A crystal with a set formation energy among crystals with the rutile structure

Which of 9 crystals with the rutile structure has a formation energy of -1.1530 eV/atom, within 0.1000 eV/atom? Formation energy is calculated one candidate at a time with PBEsol in the unnamed plane-wave code.

Mean atomic mass is known for all candidates and listed here:

```json
[
  {"candidate": "MgF2", "mean atomic mass (u)": 20.8},
  {"candidate": "CaF2", "mean atomic mass (u)": 26.0},
  {"candidate": "RuO2", "mean atomic mass (u)": 44.4},
  {"candidate": "IrS2", "mean atomic mass (u)": 85.4},
  {"candidate": "IrO2", "mean atomic mass (u)": 74.7},
  {"candidate": "TiS2", "mean atomic mass (u)": 37.3},
  {"candidate": "TiSe2", "mean atomic mass (u)": 68.6},
  {"candidate": "TiO2", "mean atomic mass (u)": 26.6},
  {"candidate": "IrSe2", "mean atomic mass (u)": 116.7}
]
```

In earlier results for crystals with the rutile structure, the formation energy is mostly higher when the mean atomic mass is higher. This is used to pick candidates.

First candidate: IrS2, formation energy -0.2726 eV/atom. To bring the result down, TiSe2 was tried, having a lower mean atomic mass of 68.6 u. It gives -1.0065 eV/atom. The result is too high, so RuO2 follows, its mean atomic mass lower at 44.4 u. Result -1.1114 eV/atom. This crystal lies within tolerance of the target, and the search is complete.